### Searching crystals of space group P3m1 for one with a wanted density

I looked for a crystal with a density of 5.89 g/cm³, within 0.20 g/cm³, among 8 crystals of space group P3m1, working through them one at a time with PET-MAD-S 1.6 in UPET 0.3.1.

The mean atomic mass, which did not need calculating, is given for each candidate in the table below.

| candidate | mean atomic mass (u) |
|---|---|
| Mo3Si5C8 | 33 |
| HfHgSbN | 129 |
| Al2GaAs2P | 51 |
| Cd6TeSe3S2 | 92 |
| Zn6Se5S | 68 |
| GePb2C | 125 |
| InB2P3 | 38 |
| Mg3SeS2 | 36 |

The choice was guided by earlier results for crystals of space group P3m1, where those with a higher mean atomic mass mostly also have a higher density.

The first candidate was InB2P3, with a density of 3.95 g/cm³.

Since the result was below the target, I moved to Cd6TeSe3S2, with a higher mean atomic mass of 92 u, and got 5.34 g/cm³.

The last two results, joined by a straight line, point to a mean atomic mass of about 113 u. Among the remaining crystals GePb2C is closest, with 125 u, and it gave 8.19 g/cm³.

We have now finished three runs without finding a suitable crystal. Taken together, the search rule and the results suggest a mean atomic mass somewhere between 92 u and 125 u, with 5.89 g/cm³ as the value we were after, but there is no candidate left to try in that range. For reference, the closest value came from Cd6TeSe3S2, which gave 5.34 g/cm³.